Among 10 crystals of space group Imm2, I looked for one with a Young's modulus of 97.6 GPa, within 3.0 GPa, calculating the Young's modulus with PET-MAD-S 1.6+D3(BJ) in UPET for one candidate at a time.

For each candidate, the mean nearest-neighbour distance has been calculated previously and is given in the following table.

```
candidate,mean nearest-neighbour distance (Å)
Y2Sc3In2N7,2.282
Al4BSb5,2.513
Cd4HgS5,2.534
In3SbAsP,2.633
Al2Ga3Sb3As2,2.517
Mg5Hg2Te6Se,2.727
Ga3SbAsP,2.449
AlGa2Sb2As,2.559
NbReMo2S8,2.404
Al3SbAsP,2.460
```

The search was guided by a trend seen in earlier results for crystals of space group Imm2, namely that a larger mean nearest-neighbour distance mostly comes with a lower Young's modulus.

For Cd4HgS5, the first candidate, the result was 36.2 GPa.

That is too low, so I took a crystal with a smaller mean nearest-neighbour distance next: Ga3SbAsP, with a mean nearest-neighbour distance of 2.449 Å. It gave 100.0 GPa.

The search can stop here, as this crystal matches the target value, 97.6 GPa.